## Finding a match for a given lattice thermal conductivity at 300 K in crystals with the wurtzite structure

There are 11 crystals with the wurtzite structure. We need one with a lattice thermal conductivity at 300 K of 308.99 W/(m K) within 10.00 W/(m K). Each candidate is run separately with PBEsol in GPAW.

Earlier runs already give the transverse speed of sound for all candidates. See the table.

```
candidate,transverse speed of sound (km/s)
ZnSe,2.3
BeTe,2.8
MgSe,2.1
CdTe,1.5
MgS,2.9
SiC,7.6
GeC,5.1
InP,2.6
ZnO,2.6
AlN,6.0
ZnTe,2.0
```

The choice follows a trend seen in earlier results. For crystals with the wurtzite structure, those with a higher transverse speed of sound mostly have a higher lattice thermal conductivity at 300 K.

We start with MgSe. Result: 16.48 W/(m K). The value falls short. A crystal with a higher transverse speed of sound should help. AlN, at 6.0 km/s, gives 308.02 W/(m K). The target was 308.99 W/(m K). This crystal meets it, so the search stops.